The task in this exercise is to find the pressure that brings the lattice parameter c of GaN (wurtzite) to 5.24 Å, to within 0.01 Å, using PET-OMat-S as implemented in UPET. Calculations are available only at the following settings: 0, 3, 6 and 9 GPa.

Starting at 6 GPa, the calculation yields 5.18 Å. So far the result is too low. We know that pressure usually shortens the lattice parameters. Following that, the next run uses 0 GPa and yields 5.24 Å. We have reached the target of 5.24 Å within the tolerance, so we stop.